The question is at what biaxial strain in the (11-20) plane the density of Mg2Zn3CdO6 (P3m1) equals 5.93 g/cm³, give or take 0.02 g/cm³. Each run is a PET-OMat-S calculation in UPET 0.3.1. The available settings are -2.4, -1.2, 0, +1.2 and +2.4 %, and no others.

The search begins at -2.4 %, with a result of 6.10 g/cm³. The value so far is too high. Since stretching a crystal usually lowers its density, the next setting to try is -1.2 %. It gives 6.02 g/cm³. Going by a straight line through the last two results, the target should be near +0.1 %. At 0 %, the nearest setting, we get 5.93 g/cm³. Good enough. The search is finished.